Finding the strain along [0001] under uniaxial stress at which Ga3AlAs4 (P3m1) reaches a given minimum direct gap

The question was which strain along [0001] under uniaxial stress gave Ga3AlAs4 (P3m1) a minimum direct gap of 1.96 eV, within 0.01 eV. It was answered with calculations using PBE0 in PySCF. All structures used here had been relaxed beforehand with r2SCAN. The workflow allowed runs at 0, +1.2, +2.4 and +3.6 % and at no other settings.

The search began at 0 %, which gave 2.02 eV. A value that was too high came from the first run, which had used the setting at the end of the range. The search therefore continued with +2.4 % on the only side left, and this run gave 1.86 eV. The last two runs, joined by a straight line, pointed to about +0.9 %. At +1.2 %, the closest available setting, the result was 1.96 eV. The result lay close enough to the target of 1.96 eV, so the search stopped here.